Screening molybdenum-doped crystals for a chosen substitution energy

Out of 11 molybdenum-doped crystals, which one has a substitution energy of -0.55 eV within 0.10 eV? Candidates are calculated one at a time with rev-vdW-DF2 in VASP to answer this. The table below lists the change in volume per atom for each candidate, taken from earlier calculations.

```
candidate,crystal structure,defect,change in volume (%)
WSeS,P-6m2,"Mo-doped, cell of 24 atoms",-0.074
VCoTe4,P-6m2,"Mo-doped, cell of 24 atoms",-0.501
TaWSe4,P-6m2,"Mo-doped, cell of 24 atoms",-0.046
NbReW2S8,Pmm2,"Mo-doped, cell of 24 atoms",-0.147
W2TeSeS2,P3m1,"Mo-doped, cell of 24 atoms",-0.063
W4Te7Se,Pm,"Mo-doped, cell of 24 atoms",-0.056
YNbSe4,P2/m,"Mo-doped, cell of 24 atoms",-1.183
BiSe,P-3m1,"Mo-doped, cell of 36 atoms",-2.190
ReNCl4,I4,"Mo-doped, cell of 24 atoms",-0.611
SnSeS,P3m1,"Mo-doped, cell of 24 atoms",-1.991
ZrTe5,Cmcm,"Mo-doped, cell of 36 atoms",-1.325
```

Among molybdenum-doped crystals, earlier results indicate that a larger change in volume per atom usually goes with a lower substitution energy. That trend is used to guide the search. For the first candidate, Mo-doped BiSe, the calculated substitution energy is 3.18 eV. As the result lies above the target, the search continues with Mo-doped WSeS, where the change in volume per atom is larger at -0.074 %, and obtains -0.24 eV. Being too high, this calls for a candidate with a change in volume per atom that is larger. Mo-doped W4Te7Se, at -0.056 %, gives -0.57 eV. This crystal fits the requirement, so no further candidates need to be checked.